Using r2SCANh in the unnamed plane-wave code, I looked for the share of Si replaced by Nb at which the gap between filled and empty levels of Si3N4 (P6_3/m) equals −0.2 eV to within 0.3 eV. I could only run the calculations at 0, 4.17, 8.33 and 16.67 %, so the answer has to come from those settings.

At 4.17 %, the result is 1.8 eV. The result is too high, and I do not yet know which way to turn. At 16.67 %, I get 0.0 eV. This falls within the tolerance, and I stopped there.